I want to find the pressure at which RbHgBr3 (cubic perovskite) has a lattice parameter a of 5.470 Å, to within 0.010 Å. The runs use r2SCAN in GPAW 26.7.0. For reference, the settings that can be run are 0, 1, 2, 3 and 4 GPa. Values in between cannot be computed directly.

I start at 0 GPa, which gives 5.581 Å. The value so far is too high. Since pressure usually shortens the lattice parameters, the next run moves to 1 GPa, which gives 5.520 Å. The straight line through the two latest points crosses the target at roughly 1.8 GPa. At 2 GPa, the nearest setting, the value is 5.469 Å. This lies within the tolerance of the target, so the search ends here.

The runs described so far are listed below in the order in which they were done.

| pressure (GPa) | a (Å) |
|---|---|
| 0 | 5.581 |
| 1 | 5.520 |
| 2 | 5.469 |